Calculations with PBE, performed in Quantum ESPRESSO 7.5, are used to determine the pressure at which the lattice parameter a of AlIn2AsP2 (P3m1) equals 4.1392 Å to within 0.0020 Å. Within this study, a crystal can be evaluated at 0, 0.5, 1 and 2 GPa only.

A first calculation is made at 0 GPa and returns 4.1594 Å. So far the value is too high. It is known that pressure usually shortens the lattice parameters. The search therefore moves to 1 GPa, and the result is 4.1378 Å. The result lies within the tolerance, so the search is concluded. Interpolating between the calculated points, the setting for exactly 4.1392 Å is estimated at about 0.935 GPa.